Using SIESTA 5.4.2 and PBE, we search for the biaxial strain in the (0001) plane at which CaSi2 (R-3m) reaches a strain normal to the plane of 0.4 % within 0.1 %. Calculations are available only at the following settings: -2.4, -1.2, +1.2 and +2.4 %.

To start, we try -2.4 %, which gives 0.9 %.

Physics tells us that a crystal that is stretched in a plane usually gets thinner across it. With the current value too high, the search moves to -1.2 %, which gives 0.4 %.

We have reached the target of 0.4 % within the tolerance, so we stop.